Problem: at which biaxial strain in the (0001) plane does the density of PdTe (NiAs type) reach 9.521 g/cm³, to within 0.010 g/cm³? We answer this with LDA calculations in GPAW 26.7.0. Keep in mind that calculations are available only at -1.5, -0.75, 0, +0.75 and +1.5 %, so the answer has to be one of these settings.

Starting at -1.5 %, we find 9.648 g/cm³. So far the result is too high. Recall that stretching a crystal usually lowers its density. Following that, we try 0 % next and obtain 9.515 g/cm³. The result lies within the tolerance, and we are done. Interpolated between the runs we made, the setting for exactly 9.521 g/cm³ is about -0.068 %.